## Selection of crystals that contain sodium by volume per atom

This search looked among 10 crystals that contain sodium for one with a volume per atom of 24.903 Å³, within 1.000 Å³. Candidates were calculated one after another using PBE in VASP.

The mean atomic mass of every candidate was already known and is listed below.

```
candidate               mean atomic mass (u)
NaLaTeSe (R3m)                            92
Na2In2S3 (C2/m)                           53
NaSrLaTi4PbO12 (P-42m)                    42
CsNaGeAs2 (Ima2)                          76
RbNaSe (half-Heusler)                     62
NaZn2CuH6 (Fm-3m)                         22
Na3Co4Si4 (I-43m)                         38
NaBiSe2 (P4/mmm)                          97
NaLiHfWO6 (R3)                            49
NaNiO2 (C2/m)                             28
```

In earlier results for crystals that contain sodium, those with a higher mean atomic mass mostly also had a larger volume per atom, and this trend guided the search.

First, CsNaGeAs2 was calculated, giving 35.747 Å³.

The result was above the target, and the next candidate was chosen with a lower mean atomic mass. This was NaLiHfWO6 (49 u), which gave 11.844 Å³.

A linear estimate from the last two results placed the target near a mean atomic mass of 64 u. The closest remaining candidate was RbNaSe, at 62 u, which gave 36.666 Å³.

From the last two results, a straight line pointed to a mean atomic mass of about 56 u. The remaining crystal closest to this was Na2In2S3, with 53 u. Its result was 25.496 Å³.

With this, the crystal matching 24.903 Å³ had been found, after four runs.